This example shows how to search 9 crystals of space group P3m1 that contain arsenic for a volume per atom of 22.49 Å³, to within 0.40 Å³, by calculating the volume per atom of one candidate at a time with r2SCAN+D4 in VASP. The following table gives the mean atomic mass of each candidate. These values are already known.

\begin{tabular}{lr}
\hline
candidate & mean atomic mass (u) \\
\hline
GaAlAs2 & 62 \\
In2SbAs & 107 \\
In2AsP & 84 \\
Ga2AsP & 61 \\
Al3AsPN & 33 \\
Ga2SbAs & 84 \\
AlGa2As3 & 65 \\
GaBAsP & 47 \\
Al2SbAs & 63 \\
\hline
\end{tabular}

In earlier results for crystals of space group P3m1 that contain arsenic, the mean atomic mass and the volume per atom mostly rise together, with a higher mean atomic mass going with a larger volume per atom. This tells us which candidate to pick.

The search starts with Ga2SbAs, for which we obtain 25.48 Å³. That is too high, so we pick a crystal with a lower mean atomic mass: AlGa2As3, whose mean atomic mass is 65 u. It gives 22.55 Å³. The result is near enough to 22.49 Å³, and this crystal is the one we wanted.